**Search over biaxial strain in the (10-10) plane for a chosen volume per atom in AlBN2 (P3m1)**

The question is which biaxial strain in the (10-10) plane gives AlBN2 (P3m1) a volume per atom of 8.230 Å³, within 0.030 Å³. It is answered by calculations with AM05, carried out in SIESTA 5.4.2. Calculations are available only at the following settings: -2.4, -1.2, 0, +1.2 and +2.4 %.

At +1.2 %, the first run yields 8.392 Å³.

The next run uses 0 % and gives 8.248 Å³. This choice follows from the value so far being too high, since stretching a crystal usually gives it more volume. This is within the tolerance, and the search ends after two runs.